### Sc2FeBiO6 (Cm): the biaxial strain in the (001) plane required for a given band gap

The question was at which biaxial strain in the (001) plane the band gap of Sc2FeBiO6 (Cm) reaches 1.40 eV, within 0.01 eV. It was answered by calculations with PBE in CP2K 2026.2. All structures used here had first been relaxed with PBEsol. No runs can be made at settings other than -2, -1, 0, +1 and +2 %.

At 0 %, the first run gave 1.28 eV.

Too low a value was obtained, and one run does not show which way to go. A second run at −2 % gave 1.39 eV. The target of 1.40 eV is met within the tolerance, so no further runs were needed.